Task: among 8 crystals of four elements, find one with a volume per atom of 15.32 Å³ ± 0.10 Å³. Each candidate is calculated separately with MACE-MPA-0 in MACE.

Already available for every candidate is its mean atomic mass:

```
candidate    structure  mean atomic mass (u)
Ce2TaPO8            Cm                  51.7
Al2Ga4As3P3         Cm                  54.2
TaNbV2Si4         Pmmm                  61.0
Lu2TiAlO6         I4/m                  52.1
InAgW2O8           I-4                  59.9
Sr2TaBiO6         I4/m                  66.1
ZrTiPb2O6          R3m                  64.9
GaInCu2O4         P2/m                  47.0
```

Guide for the choice: in earlier results for crystals of four elements, the volume per atom was mostly larger where the mean atomic mass was higher. Starting with InAgW2O8, the volume per atom comes out at 12.91 Å³. The value falls short of the target, so the next candidate has a higher mean atomic mass. ZrTiPb2O6, at 64.9 u, gives 14.05 Å³. Too low, so next comes a crystal with a higher mean atomic mass: Sr2TaBiO6, at 66.1 u. It gives 15.29 Å³. This crystal is the one sought, and the search ends here.